At which share of N replaced by C does the formation energy of TaNbN2 (C2) come to −0.52 eV/atom, within 0.05 eV/atom? We answer this with calculations using PBE in GPAW. The settings available for the runs were 0, 33.3, 66.7, 83.3 and 100 %, and no others.

At 100 %, the first calculation gives −0.14 eV/atom.

With the first run at an extreme setting and its value too high, every remaining setting lies on one side of it. Of these, we take 66.7 % next, and it gives −0.52 eV/atom.

Since the result now agrees with the target within the tolerance, no further runs are needed.